Runs with PBEsol in Quantum ESPRESSO determine at which shear strain between [001] and [100] the Fermi velocity of WMoN2 (Pmm2) comes to 5.296 ×10⁵ m/s, within 0.007 ×10⁵ m/s. Runs can be made at 0, +1.5, +3 and +4.5 % and at no other settings.

We start at 0 % and obtain 5.432 ×10⁵ m/s. With the value of the first run too high at the extreme setting, the search can proceed in one direction only. It continues with +3 %, giving 5.374 ×10⁵ m/s. The step was too small. Going further, to +4.5 %, gives 5.300 ×10⁵ m/s. This is within tolerance of the target, 5.296 ×10⁵ m/s, and the search ends after three runs.